The substitution energy of phosphorus-doped crystals and a search for a target value

The task is to find, among 13 phosphorus-doped crystals, a crystal whose substitution energy is 2.3 eV to within 0.3 eV. I run PBEsol calculations in the unnamed code for one candidate after another.

For each candidate, the change in volume per atom is known from earlier calculations and is given here.

```
candidate,crystal structure,defect,change in volume (%)
ZrTe,WC type,"P-doped, cell of 36 atoms",-1.1
Al3GaO6,Cm,"P-doped, cell of 30 atoms",4.1
InN,wurtzite,"P-doped, cell of 48 atoms",-1.6
AlAs,wurtzite,"P-doped, cell of 48 atoms",-0.5
MgGeN2,Pna2_1,"P-doped, cell of 32 atoms",4.2
Ca3SiO,Imma,"P-doped, cell of 30 atoms",7.0
Ti2AlN,P6_3/mmc,"P-doped, cell of 32 atoms",3.6
Bi2Se,P-3m1,"P-doped, cell of 36 atoms",-1.3
In5AgSe4S4,P-42m,"P-doped, cell of 28 atoms",-1.3
MoSi5C6,Cm,"P-doped, cell of 36 atoms",2.6
Cd3Se2S,Cm,"P-doped, cell of 36 atoms",-0.1
Sr2Ca2BiSbO,I4mm,"P-doped, cell of 35 atoms",-1.9
ZnCu2GeSe4,I-42m,"P-doped, cell of 32 atoms",-1.0
```

Earlier results on phosphorus-doped crystals link a larger change in volume per atom to a higher substitution energy in most cases, and I rely on that when picking candidates. First I calculate P-doped Sr2Ca2BiSbO, which gives -0.3 eV. Too low, so the next candidate should have a larger change in volume per atom. I pick P-doped Cd3Se2S, with -0.1 %, which gives 2.2 eV. So this is the crystal the search was after, and I stop here.